**Picking out one of the crystals of space group I-42m by its density**

Which of these 11 crystals of space group I-42m has a density of 5.60 g/cm³, within 0.09 g/cm³? I calculated the density one candidate at a time with r2SCAN in the unnamed code. Here is the known mean atomic mass for every candidate:

| candidate | mean atomic mass (u) |
|---|---|
| Al3GaSb4 | 79.7 |
| Cd3HgTe4 | 131.0 |
| Ga3BAs4 | 65.0 |
| InB3As4 | 55.9 |
| Ga4AsN3 | 49.5 |
| Ga4SbAs3 | 78.2 |
| Cu2ZnSnSe4 | 78.4 |
| B4AsN3 | 20.0 |
| BeHg3Te4 | 140.1 |
| In4Bi3P | 139.6 |
| Ga4PN3 | 44.0 |

The choice leans on earlier results for crystals of space group I-42m, where a higher mean atomic mass has mostly meant a higher density.

I started with In4Bi3P, which gives a density of 6.65 g/cm³. Too high. Going to a lower mean atomic mass, I picked Cu2ZnSnSe4 (78.4 u), which gives 5.63 g/cm³. That is the one. Finished after two runs.